### Finding a crystal with a given formation energy among crystals of four elements

The target is a formation energy of -0.7121 eV/atom, within 0.1000 eV/atom. The candidates are 14 crystals of four elements. Each is calculated in turn with MACE-MPA-0 in MACE 0.3.16. The mean nearest-neighbour distances below are taken from earlier calculations, one per candidate.

\begin{tabular}{lr}
\hline
candidate & mean nearest-neighbour distance (Å) \\
\hline
LaMn2Ge2C (P4/mmm) & 2.311 \\
Zr2Si3Sn2C3 (R3m) & 2.131 \\
ScTaAlGa (Pmm2) & 2.822 \\
Zr2HfNbN4 (R3m) & 2.257 \\
Mg2ZnCdTe4 (R3m) & 2.779 \\
Sr2CuTeO2 (P4/mmm) & 2.457 \\
Ba2ZrSnS6 (P4/mmm) & 2.727 \\
CaZrSeO2 (P4/mmm) & 2.387 \\
Mg6ZnCdSe8 (C2/m) & 2.737 \\
MgZnSn2O6 (Cm) & 2.013 \\
KHf2BiO6 (C2/m) & 2.100 \\
CaAl2SiPb (P3m1) & 2.674 \\
MgZr2P3Cl (P4/mmm) & 2.589 \\
Zr6HfGeO16 (C2) & 2.007 \\
\hline
\end{tabular}

Earlier results for crystals of four elements show a pattern. Those with a larger mean nearest-neighbour distance mostly have a higher formation energy. This guides the choice.

1. We start with Zr2HfNbN4. The result is -1.5838 eV/atom.
2. Too low. The next candidate needs a larger mean nearest-neighbour distance. We take MgZr2P3Cl, at 2.589 Å. The result is -1.0332 eV/atom.
3. The last two results define a straight line. It reaches the target at a mean nearest-neighbour distance of roughly 2.783 Å. The nearest candidate left is Mg2ZnCdTe4, at 2.779 Å, which gives -0.6861 eV/atom.

That is the crystal we wanted. The search took three runs.